For 13 films that contain tantalum, the question is which one has an electron affinity of 4.174 eV, give or take 0.090 eV. The electron affinity of each candidate is calculated in turn with PBE in CP2K. The geometries come from an earlier relaxation with PBEsol.

For each candidate, the band gap is already known from earlier calculations:

```
candidate,crystal structure,film,band gap (eV)
TaNO(001),P2_1/c,10.2 Å,1.88
TaGe2Sb(11-20),R3m,3.7 Å,0.51
Na2TaNbO6(11-20),R-3,5.5 Å,3.48
TaAlO4(010),Pbcn,11.3 Å,3.37
TaCrO4(110),I4_1md,7.0 Å,1.04
TaBiTe4(100),Pmn2_1,3.9 Å,1.82
Sc2TaNbO8(001),Immm,6.8 Å,3.13
BaTa2O6(100),Pbam,6.1 Å,2.88
Ta2O5(110),Cmmm,11.0 Å,2.39
TaInSe2S2(001),P2_1/c,6.3 Å,0.84
LuTaO4(010),P2/c,16.2 Å,4.13
TaPC2(11-20),R3m,6.1 Å,0.15
LaTaSi2O8(100),I-4m2,10.3 Å,3.03
```

Within films that contain tantalum, earlier results point to a smaller electron affinity for those with a larger band gap, in most cases. This serves as a guide in the search. The first candidate is TaCrO4(110), and its electron affinity comes out as 5.359 eV. With the result too high, BaTa2O6(100) follows, having a larger band gap of 2.88 eV. It gives 2.778 eV. The last two results, joined by a straight line, point to a band gap near 1.88 eV. Next is TaNO(001), whose band gap of 1.88 eV is the closest remaining. The result is 5.024 eV. Following a straight line through the previous two results, a band gap of about 2.26 eV should hit the target. The candidate nearest to that is Ta2O5(110) (2.39 eV), giving 4.174 eV. With this result, the search has found its crystal.